Matching the volume per atom of Sb (R-3m) to a goal through the biaxial strain in the (11-20) plane

Using PBEsol in VASP, we look for the biaxial strain in the (11-20) plane that brings the volume per atom of Sb (R-3m) to 30.772 Å³, with a tolerance of 0.050 Å³. The available settings are limited to 0, +0.75, +1.5 and +2.25 %.

Our first try is at +1.5 %, which gives 30.476 Å³.

Our current value is too low, and stretching a crystal usually gives it more volume. The search therefore moves to +2.25 %, which gives 30.795 Å³.

The result falls within the tolerance, so the search is finished after two runs.